What pressure puts the density of LiMo3S6 (P-3m1) at 5.215 g/cm³? Within 0.020 g/cm³ is good enough. We try settings one by one with GFN1-xTB in tblite 0.8.0. Runs are possible at 0, 1.5, 3 and 4.5 GPa. That's the full list.

We start at 1.5 GPa. That gives 5.111 g/cm³.

Our value is too low. Because pressure raises the density, the next step is 3 GPa. It gives 5.216 g/cm³. Close enough to 5.215 g/cm³. We can stop.